At which biaxial strain in the (11-20) plane does the mean nearest-neighbour distance of YCd2 (P6/mmm) come to 2.9877 Å, within 0.0005 Å? We find out with PET-MAD-S 1.6 in UPET. We can run the calculation only at 0, +1.5, +3 and +4.5 %.

We start at 0 %. The result is 2.9974 Å. The first run used a setting at one end of the range and gave a value that is too high. Only settings on one side remain. The next run therefore uses +1.5 %, which gives 2.9939 Å. The last two runs give a linear estimate of about +4.2 %. We choose +4.5 %, the closest setting, and find 2.9876 Å. The result is within the tolerance, so no further run is needed.

Here are all the runs in order.

\begin{tabular}{lr}
\hline
strain (\%) & mean nearest-neighbour distance (Å) \\
\hline
0 & 2.9974 \\
1.5 & 2.9939 \\
4.5 & 2.9876 \\
\hline
\end{tabular}